Among 10 crystals that contain indium, we searched for one with an effective electron mass of 0.32 mₑ, within 0.01 mₑ, calculating one candidate at a time with VASP 6.6.1 at the LAK level.

For each candidate, the table below gives the minimum direct gap obtained in earlier calculations.

| candidate | minimum direct gap (eV) |
|---|---|
| In3As2P (I-4m2) | 0.6 |
| Al2Ga3InN6 (P31m) | 2.8 |
| AlInO3 (R3c) | 3.2 |
| Al2InAsP2 (P3m1) | 1.9 |
| Al2GaInO6 (R3) | 4.3 |
| AlInCdO4 (R3m) | 1.7 |
| AlIn3As4 (Pm) | 0.7 |
| In5As4P (I-4m2) | 0.4 |
| YScInN3 (P3m1) | 2.6 |
| ScInN2 (P3m1) | 2.0 |

For crystals that contain indium, earlier results indicate that the effective electron mass is mostly larger where the minimum direct gap is larger. We use this to guide the choice. For the first candidate, In5As4P, the calculation gives 0.03 mₑ. With the result below the target, we turned to Al2Ga3InN6, whose minimum direct gap of 2.8 eV is larger, and found 0.23 mₑ. On a linear estimate from the two most recent results, the target corresponds to a minimum direct gap near 3.9 eV. The closest remaining candidate is Al2GaInO6, at 4.3 eV. Its result is 0.32 mₑ. Since this lies within the tolerance, this crystal is the one that was looked for, and three runs were needed in all.